# TaC (rock salt): adjusting biaxial strain in the (001) plane to reach a required strain normal to the plane

Problem: determine the biaxial strain in the (001) plane that gives TaC (rock salt) a strain normal to the plane of 0.501 % ± 0.060 %. Method: PBEsol, as run in the unnamed plane-wave code. The admissible settings are -1.6, -0.8, +0.8 and +1.6 %, and no values between them are computed.

At -0.8 %, the starting point, the result is 0.333 %.

Result so far: too low. Physical basis for the next step: a crystal that is stretched in a plane usually gets thinner across it. Next setting: -1.6 %, giving 0.630 %. The target of 0.501 % falls between the results of two adjacent settings, -1.6 % and -0.8 %. Both miss the tolerance. The nearer result belongs to -1.6 % and is 0.630 %. On a straight line between the two results, the target is reached at about -1.25 %.